The aim here is to find the share of Ge replaced by Si at which the mean nearest-neighbour distance of MnPdGe (P-62m) reaches 2.4146 Å, within 0.0050 Å. This is done with calculations using LDA in GPAW. Only a fixed set of settings is available for the runs, namely 0, 33.3, 66.7 and 100 %.

A first run is made at 0 %, and it gives 2.5145 Å. Since the first result was too high and it came from the setting at the very end of the range, the search had to move in the only direction left. This led to 33.3 %, which gave 2.4576 Å.

The last two results suggest, using a straight line, that the target lies at about 58 %. The run at 66.7 %, the nearest available setting, gives 2.4378 Å. The result is closer but still short of the target, so the next run is at 100 %, further in the same direction. It gives 2.4178 Å. Since this lies within the tolerance, no further runs are needed.